The task is to find which of 15 crystals of two elements has a density of 7.9 g/cm³, within 0.4 g/cm³. We calculate the density one candidate at a time with PBE in VASP.

We have the mean atomic mass for all candidates in advance, as listed here.

```
candidate             mean atomic mass (u)
B3As5 (P4/mmm)                        50.9
B3O4 (I-43d)                          13.8
Sb3Se (P4/mmm)                       111.1
Bi6O (R-3)                           181.4
AlH5 (F-43m)                           5.3
Ti3B2 (R-3m)                          33.0
MoGe (Pmma)                           84.3
Na2Zr (antifluorite)                  45.7
MoS2 (C2/m)                           53.4
ZnFe2 (cubic Laves)                   59.0
Ni3Cu2 (Fmmm)                         60.6
SrRe3 (P6/mmm)                       161.6
PtGe (Pnma)                          133.9
CaRu3 (Cu3Au type)                    85.8
NbSb (zinc blende)                   107.3
```

Earlier results for crystals of two elements show that a higher mean atomic mass mostly goes with a higher density. This guides the choice of the next candidate.

The first candidate is PtGe, with a density of 13.2 g/cm³. Above target. Next comes Ni3Cu2, with a lower mean atomic mass (60.6 u), and the result is 8.9 g/cm³. The straight line through the two latest results hits the target near a mean atomic mass of 43.6 u. Na2Zr, at 45.7 u, is the nearest remaining choice and returns 2.1 g/cm³. A linear estimate places the target at about 58.4 u in mean atomic mass, so we run ZnFe2, whose mean atomic mass of 59.0 u is nearest. The result is 7.7 g/cm³. This crystal satisfies the target of 7.9 g/cm³ within the tolerance, and the search closes after four runs.